This section asks one question. What share of Se replaced by S gives InCuSe2 (I-42d) a mean nearest-neighbour distance of 2.3871 Å, within 0.0040 Å? Runs with PBE0-1/3 in the unnamed code settle it. We can compute results at 0, 25, 50, 75 and 100 %, and at no other setting.

The search begins at 25 %, with a result of 2.4162 Å. The value is too high. A single run gives no direction, so we try 50 %. The result is 2.4002 Å. The last two runs suggest, on a straight line, about 70 %. So the next run is at 75 %, the nearest setting. It gives 2.3889 Å. This is within the tolerance, and the search ends.